### Biaxial strain in the (100) plane and the volume per atom of SnBi (I-4m2)

I wanted to know at which biaxial strain in the (100) plane the volume per atom of SnBi (I-4m2) reaches 31.649 Å³, within 0.040 Å³. I answered this with calculations using r2SCAN in the unnamed plane-wave code. My runs can be set up at 0, +1.2, +2.4 and +3.6 % and nowhere else.

A first calculation at 0 % gives 30.916 Å³. The current value is too low. From physics, stretching a crystal usually gives it more volume. The next setting is therefore +1.2 %, and there the value is 31.256 Å³.

A straight line through the last two runs reaches the target at about +2.6 %. The nearest setting available is +2.4 %, which gives 31.415 Å³. Taking the last two runs and joining them by a straight line gives about +4.2 % for the target. Running +3.6 %, the closest available, gives 31.648 Å³. This is within the tolerance, so I ended the search here.

The following table repeats each run described above, in the sequence in which it was made.

```
strain (%)  volume per atom (Å³)
0                         30.916
1.2                       31.256
2.4                       31.415
3.6                       31.648
```